Target: a minimum direct gap of 1.56 eV, within 0.05 eV, among 13 films with (11-20) faces that contain nitrogen. Candidates are calculated one at a time with PBEsol in the unnamed code. Mean nearest-neighbour distance from earlier calculations, by candidate:

| candidate | crystal structure | film | mean nearest-neighbour distance (Å) |
|---|---|---|---|
| AlBN2(11-20) | – | 8 Å, Al at the surface | 1.594 |
| In4As2PN(11-20) | R3m | 10.2 Å | 2.413 |
| AlGaAsN(11-20) | P3m1 | 5.3 Å | 2.015 |
| YScInN3(11-20) | P3m1 | 6.6 Å | 2.138 |
| Ca2NCl(11-20) | R-3m | 5.4 Å | 2.405 |
| Ga4Sb2AsN(11-20) | – | 8 Å, N at the surface | 2.229 |
| In2AsN(11-20) | P3m1 | 3.9 Å | 2.183 |
| Al2In2P3N(11-20) | P3m1 | 5.8 Å | 2.255 |
| Hf2CN4(11-20) | P-3m1 | 3.5 Å | 1.662 |
| AlGaPN(11-20) | R3m | 8.6 Å | 1.938 |
| Al4PN3(11-20) | P3m1 | 4.9 Å | 1.896 |
| Li2SnN2(11-20) | P-3m1 | 4.9 Å | 2.066 |
| Y3AlN4(11-20) | R-3m | 6.7 Å | 2.087 |

For films with (11-20) faces that contain nitrogen, earlier results indicate that minimum direct gaps mostly fall as mean nearest-neighbour distances rise. Candidates are chosen accordingly.

1. Starting with Ca2NCl(11-20), the calculation gives 0.76 eV.
2. That is too low. Next comes a crystal with a smaller mean nearest-neighbour distance: Y3AlN4(11-20), at 2.087 Å. It gives 1.13 eV.
3. A straight line through the last two results puts the target at a mean nearest-neighbour distance of about 1.717 Å. Nearest among those left: Hf2CN4(11-20) (1.662 Å), giving 1.59 eV.

This crystal is the one sought. Search complete.